Calculations with PET-MAD-S 1.6, carried out in UPET 0.3.1 for one candidate after another, are used to find which of 16 crystals that contain silver has a bulk modulus of 53 GPa within 2 GPa.

Earlier calculations give the formation energy of each candidate, as listed in the following table.

```
candidate       structure  formation energy (eV/atom)
Na3Sc3Ag6As4P2       P321                      -0.638
CuAgSn             I4/mmm                       0.093
Cu3AgGe4P4S4          R3m                      -0.256
K2AgI3              P-3m1                      -1.325
Li4AgBr5           I4/mmm                      -1.579
Li3Cd3Ag6Sn4           Cm                      -0.106
CsRbInAgCl6         F-43m                      -1.669
ScAgS2            P-42_1m                      -1.427
AgAuSn                R3m                       0.087
InAg2Sb             P-6m2                       0.044
La4Cu2AgHgSb8       I-42m                      -0.775
BeAg2SnSe4          I-42m                      -0.433
NaScAg2P2           P-62m                      -0.647
Cs3KAg2BiSb            Pm                      -0.461
AlAg              WC type                      -0.024
YMgAg            P6_3/mmc                      -0.207
```

Earlier results for crystals that contain silver show that those with a higher formation energy mostly have a higher bulk modulus. This trend guides the choice of candidates.

1. For Li3Cd3Ag6Sn4, the first candidate, the calculation gives 56 GPa.
2. Above the target as it is, this result calls for a crystal with a lower formation energy. The choice falls on YMgAg, with -0.207 eV/atom, which gives 53 GPa.

Here the target of 53 GPa is met, and the crystal in question has been found after two runs.